Here the question is which of 13 crystals that contain magnesium gives a band gap of 2.610 eV. A deviation of 0.100 eV is allowed. The band gap is calculated candidate by candidate, using TPSS in VASP. The structures came from an earlier relaxation. That relaxation used r2SCAN.

The table lists the mean atomic mass of each candidate. These values are already known.

| candidate | mean atomic mass (u) |
|---|---|
| Mg3Zn2O5 (C2/m) | 28.37 |
| LaLuMgO4 (I4mm) | 57.45 |
| MgZnO2 (Cm) | 30.42 |
| MgAg2SnTe4 (I-42m) | 108.64 |
| MgZr2Ti (P4/mmm) | 63.66 |
| MgZn2O3 (I4/mmm) | 33.84 |
| SrMg2AsP (P4mm) | 48.43 |
| MgCdPb2N4 (I-4) | 75.89 |
| MgCdPb2Sb4 (I-4) | 129.77 |
| MgHg3O4 (Pmmm) | 86.26 |
| MgSiSb2O8 (Amm2) | 35.33 |
| Mg3Se2S (I-4m2) | 43.82 |
| MgCd4Ag5 (P4/mmm) | 101.33 |

For crystals that contain magnesium, earlier results link two properties. When the mean atomic mass is higher, the band gap is mostly smaller. The search follows this trend.

MgCd4Ag5 is calculated first. The result is 0.000 eV. This lies below the target. A lower mean atomic mass should help. MgZn2O3 is taken next, with a mean atomic mass of 33.84 u. The result is 1.619 eV. The value is too low. The next crystal, Mg3Zn2O5, has a lower mean atomic mass: 28.37 u. It gives 2.864 eV. Too high. The next candidate needs a higher mean atomic mass. That is MgZnO2, at 30.42 u. Its result is 1.882 eV. Consider where the search now stands. Judging by the results and the search rule, the wanted mean atomic mass lies between 28.37 u and 30.42 u. Every candidate still untried falls outside this interval. The best result so far is that of Mg3Zn2O5. It reached 2.864 eV. The search therefore closes without a match.